# Search over strain along [11-20] under uniaxial stress for a set transverse strain of Li2TaNbO6 (R-3)

Question: at which strain along [11-20] under uniaxial stress does the transverse strain of Li2TaNbO6 (R-3) reach 0.298 %, within 0.070 %? Calculations with PBEsol in VASP are used to find out. We can set up runs at -3, -1.5, +1.5 and +3 % and at no other setting.

Run 1, at +3 %, yields −0.619 %. Current value too low. As a crystal that is stretched in one direction usually shrinks across it, +1.5 % is the setting to try now. It gives −0.319 %. A straight line through the last two runs reaches the target at about −1.6 %. The nearest available setting is −1.5 %, which gives 0.333 %. That is within the tolerance of the target, so the search stops here.